## Finding the biaxial strain in the (010) plane at which FeCoNiPt (Pmmm) reaches a target strain normal to the plane

Question: at which biaxial strain in the (010) plane does the strain normal to the plane of FeCoNiPt (Pmmm) reach 1.88 %, within 0.20 %? Calculations with PET-OMat-S in UPET answer it. Runs are possible only at -1.6, -0.8, +0.8 and +1.6 %.

The first try uses +1.6 % and yields -1.97 %. Because a crystal that is stretched in a plane usually gets thinner across it, a value that is too low calls for a step toward +0.8 %. That run yields -0.99 %. A linear estimate places the target at about -1.54 %. Since -1.6 % is the nearest available setting, the next run uses it and gives 1.81 %. With this result inside the tolerance, the search ends. It takes three runs in all.